### Finding the biaxial strain in the (100) plane that gives Ti2TaPd3Ge3 (Amm2) a chosen density

The question is which biaxial strain in the (100) plane gives Ti2TaPd3Ge3 (Amm2) a density of 9.396 g/cm³, with a tolerance of 0.020 g/cm³. Runs with r2SCAN in VASP 6.6.1 settle it. Our calculations admit no settings other than -1.5, 0, +1.5 and +3 %.

We begin at +1.5 % and obtain 9.486 g/cm³. The value so far is too high. Since stretching a crystal usually lowers its density, the next run moves to +3 %, which gives 9.400 g/cm³. Here the result reaches the target of 9.396 g/cm³ within the tolerance, and the search ends.